For Mg3ZnTe4 (P-43m), we want the biaxial strain in the (111) plane that gives a band gap of 2.044 eV within 0.020 eV. Calculations with MS1 in VASP 6.6.1 settle this. Keep in mind that runs can be done only at 0, +1.5, +3 and +4.5 %.

We start at 0 % and obtain 2.330 eV. Starting from an extreme setting gave a value that is too high. That leaves settings on one side only, and the next run, with +1.5 %, gives 2.190 eV. A straight line through the last two runs reaches the target at about +3.1 %. The nearest available setting is +3 %, which gives 2.034 eV. This is within the tolerance, so the search ends here.